# Identifying one of the crystals that contain scandium with a specified band gap

Among 13 crystals that contain scandium, a crystal with a band gap of 3.03 eV is sought, within a tolerance of 0.20 eV. Each candidate is calculated in turn, with PBE in GPAW 26.7.0.

The mean atomic mass of each candidate, known beforehand, is given in the table below.

| candidate | structure | mean atomic mass (u) |
|---|---|---|
| ScNbSn2 | Pmn2_1 | 94 |
| NaScAg2AsP | P321 | 65 |
| ScRe5Sn2C2 | I4/mmm | 124 |
| ScNbPb2O6 | Amm2 | 65 |
| Y2ScTaO7 | Cmmm | 47 |
| NaScF4 | R-3m | 24 |
| Sc3TaO7 | C222_1 | 39 |
| Li4Sc2TaNbS8 | C2/m | 41 |
| ScAl3N4 | Cm | 23 |
| YScAl2In2N6 | C2 | 42 |
| ScTaO4 | P-4m2 | 48 |
| ScGaF6 | R-3 | 29 |
| ScTiBi2O6 | R3 | 61 |

In earlier work on crystals that contain scandium, crystals with a higher mean atomic mass have mostly shown a smaller band gap. The next candidate is chosen with this in mind.

1. Starting with Sc3TaO7, the result was 3.43 eV.
2. The result exceeds the target. The next candidate is therefore Y2ScTaO7, whose mean atomic mass is higher at 47 u. Its result was 3.16 eV.

This identifies the crystal in question, and no further candidates were examined.